The task is to find, among 10 crystals of space group Pm-3m, one with a transverse speed of sound of 2.39 km/s (within 0.10 km/s). Candidates are calculated one by one using PET-MAD-S 1.6 in UPET 0.3.1. Already known for all candidates is the mean atomic mass, listed below.

\begin{tabular}{lr}
\hline
candidate & mean atomic mass (u) \\
\hline
Sb & 121.76 \\
Zr4CN3 & 52.37 \\
Ca3AsCl3 & 43.07 \\
Ca3PCl3 & 36.79 \\
Se & 78.97 \\
Li4Br3Cl & 37.87 \\
Li3TlTe3 & 86.86 \\
TaV3C4 & 47.73 \\
Ca3SbCl3 & 49.76 \\
Ca3SnTe4 & 93.67 \\
\hline
\end{tabular}

The choice is guided by earlier results for crystals of space group Pm-3m. There, crystals with a higher mean atomic mass mostly had a lower transverse speed of sound.

1. For Zr4CN3, the first candidate, the calculation gives 4.61 km/s.
2. That is too high, so next is a crystal with a higher mean atomic mass. This is Sb, at 121.76 u, and it gives 1.94 km/s.
3. Since the result is too low, we turn to Ca3SnTe4, which has a lower mean atomic mass (93.67 u). It gives 2.34 km/s.

That fits the target of 2.39 km/s. The crystal is found after three runs.